The question is at which number of layers the ionisation energy of MoSe2 (P6_3/mmc) reaches 5.32 eV, within 0.02 eV. I answer it with WC calculations in PySCF 2.15.1. These values use structures that I first relax with rVV10. Keep in mind that the setup allows 1, 2, 3 and 4 layers and nothing else.

The first result, at 4 layers, is 5.02 eV. A value below the target came from the very first run, which used an extreme setting. Only the settings on the opposite side are left, and 2 layers is tried next, giving 5.12 eV. Since the last step goes the right way without getting there, I try 1 layer, further on, and get 5.32 eV. That result is close enough to 5.32 eV, and the search ends after three runs.